## Crystals that contain zirconium: selection of a crystal with a given longitudinal speed of sound

For 13 crystals that contain zirconium, the task is to find one whose longitudinal speed of sound equals 7.497 km/s within 0.200 km/s, by calculating the longitudinal speed of sound of single candidates in SevenNet with SevenNet-0.

The table below lists the candidates together with their mean atomic mass, which is available beforehand.

```
candidate      structure  mean atomic mass (u)
ZrHfSiGeO8          Imm2                 41.54
ZrN            rock salt                 52.62
Ba2SrZr3O9          Pmm2                 52.00
Ba2ZrTaO6          Fm-3m                 64.28
ZrSi2GeO8           C2/m                 29.00
ZrZn2        cubic Laves                 73.99
ZrHfSn2O8           P2_1                 52.93
Zr3Hf2NbZn6         Cmm2                 92.99
Zr6Ga2Ag           P-62m                 88.30
ZrTaSi4             C2/m                 64.09
Zr3Hf4Al           P-6m2                126.83
ZrHf4W3C8             Cm                 90.80
Zr2HfNbO8             Cm                 48.49
```

Earlier results for crystals that contain zirconium show that those with a higher mean atomic mass mostly have a lower longitudinal speed of sound. This is used to guide the choice of candidates.

Starting with Zr3Hf2NbZn6, a value of 3.262 km/s was obtained. Being below the target, the result points to a lower mean atomic mass. For ZrSi2GeO8 (mean atomic mass 29.00 u), the calculation gave 8.917 km/s. A linear estimate from the last two points places the target near a mean atomic mass of 45.07 u. The closest remaining candidate is Zr2HfNbO8, at 48.49 u, which yielded 5.823 km/s. Joining the last two results by a straight line, the target corresponds to a mean atomic mass of approximately 37.94 u. The calculation for ZrHfSiGeO8, the nearest remaining candidate at 41.54 u, gave 7.550 km/s. This is within the tolerance of the target, so this crystal is the one sought, and the search was ended after four runs.